The question is which of 11 crystals of space group Pm reaches a band gap of 2.08 eV to within 0.10 eV. Candidates are calculated one after another with mBJ in VASP 6.6.1. Before these calculations, all structures were relaxed with PBE.

Known mean atomic mass of the candidates:

```
candidate,mean atomic mass (u)
WSi2GeO8,37
HfSi3GeSnN8,40
Si2GeSn3N8,43
GaIn5As6,91
ZrSi2Ge3N8,34
CsRbCdSnI6,121
Al2GaInN4,37
GaIn5N6,61
Al3Ga3In2N8,39
Al4GaInN6,31
GaIn5P6,69
```

Earlier work on crystals of space group Pm shows that a higher mean atomic mass is mostly found together with a smaller band gap, and this is used to direct the search.

First to be calculated is GaIn5As6, with 0.35 eV. This is too low, so a crystal with a lower mean atomic mass is taken next: Si2GeSn3N8, with 43 u. It gives 2.25 eV. This is too high, so a crystal with a higher mean atomic mass is taken next: GaIn5N6, with 61 u. It gives 0.71 eV. After three runs, the search was stopped. The selection rule, applied to the data collected, places the required mean atomic mass between 43 u and 61 u. No untried candidate lies within these bounds. Nearest result: Si2GeSn3N8, with 2.25 eV.